## The volume per atom of Si2SnO6 (C2) as a function of biaxial strain in the (010) plane: search for the target value

Sought is the biaxial strain in the (010) plane at which Si2SnO6 (C2) has a volume per atom of 14.24 Å³, within 0.06 Å³. Calculations with PBE in GPAW are used. Results can be obtained at -2.4, -1.2, 0, +1.2 and +2.4 % and at no intermediate or additional settings.

Starting at 0 %, the result is 14.86 Å³.

It is known that stretching a crystal usually gives it more volume. With the current value too high, −2.4 % was therefore chosen next, and 14.27 Å³ was obtained.

The target of 14.24 Å³ is thus met within the tolerance, and the search is concluded after two runs.